Calculations with PBEsol in VASP 6.6.1 serve to locate the strain along [001] under uniaxial stress at which MnFe2Co (P4/mmm) reaches a magnetocrystalline anisotropy energy of 0.0142 meV/atom, within 0.0020 meV/atom. The available settings were limited to -0.75, 0, +0.75 and +1.5 %.

Starting at 0 %, the calculation gives 0.0085 meV/atom. This is too low, and one run does not show which way to go, so a second run is made at +1.5 %. It gives 0.0300 meV/atom. A straight line through the last two runs reaches the target at about +0.40 %. The nearest available setting is +0.75 %, which gives 0.0175 meV/atom. None of the settings meets the tolerance. The results for 0 % and +0.75 %, which are neighbours, lie on either side of 0.0142 meV/atom. Closest is +0.75 % with 0.0175 meV/atom, and linear interpolation between the two places the target near +0.47 %.